## Matching a required formation energy within crystals of space group Cc

Among 9 crystals of space group Cc, a crystal with a formation energy of -0.707 eV/atom (tolerance 0.060 eV/atom) is sought. Candidates are calculated one after the other with r2SCAN using VASP.

Each candidate is listed with its mean atomic mass, which is known beforehand.

```
candidate  mean atomic mass (u)
InAuSn3                  133.58
AgHgAsS3                  79.93
Sb2TeSeS                  96.43
Na4PbO3                   43.39
AgHgAsO3                  71.90
Ti2N2O                    27.95
In2S3                     65.16
CdPbAsP                  106.38
SnO2                      50.24
```

In earlier results for crystals of space group Cc, the mean atomic mass and the formation energy mostly rise together: a higher mean atomic mass is accompanied by a higher formation energy. The choice of candidates follows this trend.

A first calculation is made for Na4PbO3, giving -1.445 eV/atom.

Too low a value calls for a higher mean atomic mass, and AgHgAsO3, with 71.90 u, is calculated next, yielding -0.710 eV/atom.

The crystal looked for is thus identified, its result matching the target of -0.707 eV/atom.